The search covers 10 crystals of space group Pm-3m that contain hydrogen. Target: a volume per atom of 19.37 Å³, within 0.40 Å³. Each run is one PBE calculation in VASP for one candidate.

Known in advance: the mean atomic mass of each candidate. Here it is:

| candidate | mean atomic mass (u) |
|---|---|
| La4H | 111.33 |
| Na3HSe | 29.79 |
| CuMoH6 | 20.69 |
| Hf3H8 | 49.41 |
| TiH3Br | 26.16 |
| Ti3H2 | 29.12 |
| TiH6 | 7.70 |
| Hf4H3 | 102.43 |
| Li3HSe | 20.16 |
| Hf2H3 | 72.00 |

We use a trend from earlier results. In crystals of space group Pm-3m that contain hydrogen, the volume per atom is mostly larger when the mean atomic mass is higher. We calculate Hf3H8 first. It gives 9.12 Å³. The result is below the target. Next: a crystal with a higher mean atomic mass, namely Hf2H3 (72.00 u). Result: 10.37 Å³. This is too low. So the next crystal should have a higher mean atomic mass. We take Hf4H3, with mean atomic mass 102.43 u. It gives 19.13 Å³. So this is the crystal we were looking for.